**Search for a wanted density among crystals of space group I4/mmm**

This memo describes a search among 8 crystals of space group I4/mmm for a crystal whose density is 6.0 g/cm³, within 0.4 g/cm³. Each candidate is calculated in turn with PET-OMAD-S in UPET. Each candidate's mean atomic mass is already available and is shown in the table below.

| candidate | mean atomic mass (u) |
|---|---|
| CaNi2As2 | 61 |
| CrRe2MoO12 | 45 |
| Pt3W | 192 |
| Ag8Au | 118 |
| Na2PtH4 | 35 |
| SrPd2P2 | 72 |
| InBi2N3 | 96 |
| Au2Sn | 171 |

In earlier results for crystals of space group I4/mmm, the mean atomic mass and the density mostly rise together, so that a higher mean atomic mass tends to mean a higher density. The candidates are picked with this in mind. First, Au2Sn is calculated, giving 14.7 g/cm³. The result is above the target. We therefore move to a crystal with a lower mean atomic mass, namely SrPd2P2 (72 u), which gives 7.0 g/cm³. A linear estimate from the last two results places the target near a mean atomic mass of 59 u. The closest remaining candidate is CaNi2As2 (61 u), which gives 6.3 g/cm³. That value is close enough to 6.0 g/cm³, so this crystal is the one sought, found after three runs.